The task: among 12 crystals that contain ruthenium, find one whose volume per atom is 13.13 Å³, within 0.50 Å³. We run r2SCAN in VASP for one crystal at a time.

Here is the mean atomic mass of each candidate. These values are already known.

| candidate | structure | mean atomic mass (u) |
|---|---|---|
| LaRu3Si2 | P6/mmm | 83 |
| NbRu | CsCl type | 97 |
| Al2Ru | Fddd | 52 |
| NbRu | P4/mmm | 97 |
| CdRu2 | cubic Laves | 105 |
| TaRu | CsCl type | 141 |
| Ru2B3 | P6_3/mmc | 47 |
| Al7Ru8 | C2/m | 66 |
| RuBi3 | ReO3 type | 182 |
| RuSi | P2_13 | 65 |
| RuSb2 | Pnnm | 115 |
| Al2Ru | Pn-3m | 52 |

We can lean on earlier results for crystals that contain ruthenium. In those, crystals with a higher mean atomic mass mostly had a larger volume per atom. The choice follows this trend.

First candidate: NbRu (P4/mmm). Its volume per atom is 15.80 Å³.

That is too high. So next we pick a crystal with a lower mean atomic mass: LaRu3Si2, at 83 u. It gives 16.69 Å³.

LaRu3Si2 moved us away from the target. The mean atomic mass alone does not decide the result. The search continues. We are above the target. So we look for a lower mean atomic mass. RuSi, at 65 u, gives 13.05 Å³.

That is close enough to 13.13 Å³. This crystal is the one we wanted.